Ionisation energy of Mg2Cd2I5Cl3 (single layer) as a function of biaxial strain in its plane

The task is to find the biaxial strain in its plane at which the ionisation energy of Mg2Cd2I5Cl3 (single layer) reaches 6.37 eV, within 0.01 eV. PBE calculations in VASP provide the answer. The structures are relaxed with PBEsol first and then used as they are. The available runs cover 0, +1, +2 and +4 % and no settings in between.

The search begins at 0 %, which gives 6.07 eV. The search opens at the extreme end of the range, and the result there is too low. That leaves settings on one side only. We run +2 % next and obtain 6.23 eV. From the last two runs, a linear estimate gives about +3.7 %. The closest setting is +4 %, and it gives 6.36 eV. That result meets the tolerance, and the search ends after three runs.

The following table collects all runs from this study in the order they were carried out.

| strain (%) | ionisation energy (eV) |
|---|---|
| 0 | 6.07 |
| 2 | 6.23 |
| 4 | 6.36 |